# Matching a wanted maximum zone-centre phonon frequency without LO shift among crystals of four elements

Among 12 crystals of four elements, one is sought whose maximum zone-centre phonon frequency without LO shift is 378.70 cm⁻¹, within 20.00 cm⁻¹. Each candidate is calculated in turn, using PBE in Quantum ESPRESSO. The following table collects known values. It lists the volume per atom of each candidate, as found in earlier calculations.

```
candidate,structure,volume per atom (Å³)
SrPbPI,Pmm2,45.420
LiCuIBr,R3m,27.157
Sc2GaInO6,P-3m1,12.534
AlGa2As2P,I-4m2,22.677
CaBe2CS,P3m1,12.911
LiSbTeSe,P3m1,26.232
RbYSeO,Pmm2,30.802
AlInB2N4,Pm,10.481
BaCd2SeC,P3m1,24.387
Sc3BePS4,P-43m,19.674
Ba2TiPbO6,Fm-3m,14.569
AlInCu2S4,P-3m1,21.080
```

Earlier work on crystals of four elements gives a rule. A larger volume per atom mostly means a lower maximum zone-centre phonon frequency without LO shift. The search follows this rule.

The search begins with AlInCu2S4, which gives 440.59 cm⁻¹.

This is too high. So the next candidate should have a larger volume per atom. It is AlGa2As2P, with a volume per atom of 22.677 Å³. It gives 377.50 cm⁻¹.

AlGa2As2P gives 377.50 cm⁻¹, which meets the target.